We searched 10 crystals of four elements for one with an effective electron mass of 0.69 mₑ, within 0.03 mₑ, computing the effective electron mass of each candidate in turn with PBE+rVV10L in VASP 6.6.1. We took structures that had already been relaxed with PBEsol.

The table below lists the band gap of each candidate, as known from earlier calculations.

| candidate | structure | band gap (eV) |
|---|---|---|
| Cd2SiGeO6 | R-3 | 1.859 |
| Mg3ZnCd4Te8 | I-4m2 | 1.250 |
| LaLu2AlO6 | I4/m | 1.963 |
| BeCd5Se3S3 | P3m1 | 0.645 |
| LaNbPb2O6 | Fm-3m | 1.619 |
| YNbPb2O6 | Fm-3m | 2.264 |
| Zn2GaCuS4 | I-42m | 1.345 |
| Y2TaNbO8 | C2 | 3.624 |
| La2YScO6 | P4/mmm | 1.874 |
| HfCd2GeO6 | R3 | 2.158 |

Among crystals of four elements, a larger band gap has mostly gone with a larger effective electron mass in earlier results, and this guides which candidate to try.

The search began with Zn2GaCuS4, with a result of 0.16 mₑ. The value is below the target, and the next candidate therefore has a larger band gap. For Cd2SiGeO6, with 1.859 eV, the result is 0.23 mₑ. Since the result is too low, we chose YNbPb2O6, whose band gap is larger at 2.264 eV, and obtained 0.28 mₑ. The result is under the target, so the next choice was Y2TaNbO8, with its larger band gap of 3.624 eV. It gives 3.25 mₑ. Taken together, the results so far and the rule guiding the search place the wanted crystal at a band gap between 2.264 eV and 3.624 eV, but none of the remaining untried candidates falls in that range. The closest result was that of YNbPb2O6, at 0.28 mₑ, so the search ends here after four runs without a match.